We want the biaxial strain in the (0001) plane that brings the density of Si3C (P3m1) to 2.550 g/cm³, with a tolerance of 0.005 g/cm³. To find it, we run calculations with r2SCAN in VASP 6.6.1 at several settings. Keep in mind that results can be obtained for 0, +0.8, +1.6 and +2.4 % only, so those are the settings we can check.

Run one is at 0 % and yields 2.659 g/cm³. So far the result is too high. Here it helps that stretching a crystal usually lowers its density. Following that, we move to +0.8 %, which gives 2.623 g/cm³. A linear estimate from the last two runs puts the target at roughly +2.42 %. The nearest setting we can use is +2.4 %, which gives 2.552 g/cm³. This is within the tolerance, so the search ends here.